### Which pressure gives AgW3 (P2/m) the required Fermi velocity

The task is to find the pressure at which the Fermi velocity of AgW3 (P2/m) reaches 3.763 ×10⁵ m/s, within 0.005 ×10⁵ m/s. PBE calculations in VASP provide the answer. The available runs cover 0, 2.5, 5 and 7.5 GPa and no settings in between.

We start at 0 GPa and obtain 3.699 ×10⁵ m/s. The first run takes the outermost setting and undershoots the target. With settings available on one side only, 2.5 GPa comes next and produces 3.728 ×10⁵ m/s. A linear estimate from the last two results points to roughly 5.5 GPa, so the next run goes to 5 GPa, the closest available setting, and returns 3.765 ×10⁵ m/s. This is close enough to 3.763 ×10⁵ m/s to meet the tolerance, so no further runs follow.

The runs described above appear below in chronological order.

```
pressure (GPa)  mean Fermi velocity (×10⁵ m/s)
0                                        3.699
2.5                                      3.728
5                                        3.765
```